Finding the share of Al replaced by Pb at which Al4As3P (Pmm2) reaches a chosen lattice parameter c

The aim here is a lattice parameter c of 5.80 Å for Al4As3P (Pmm2), accurate to 0.03 Å, and the setting to vary is the share of Al replaced by Pb. All runs use r2SCAN in VASP 6.6.1. It is worth stating the constraint explicitly: the only settings available for runs are 0, 6.25, 12.5 and 25 %.

At 0 %, the starting point, the result is 5.62 Å. The first run used a setting at one end of the available range, and its value came out too low. Only settings on one side remain, so the next run uses 12.5 %. It gives 5.72 Å. From a linear estimate based on the last two runs, the target should lie near 22.5 %. The run at 25 %, as close as the settings allow, gives 5.85 Å. Here the search ends without a match. The settings 12.5 % and 25 % are neighbours, and the target of 5.80 Å falls between their results, but neither result lies within the tolerance. The closer of the two is 25 %, at 5.85 Å. A straight line between the two results would reach the target at about 20.2 %.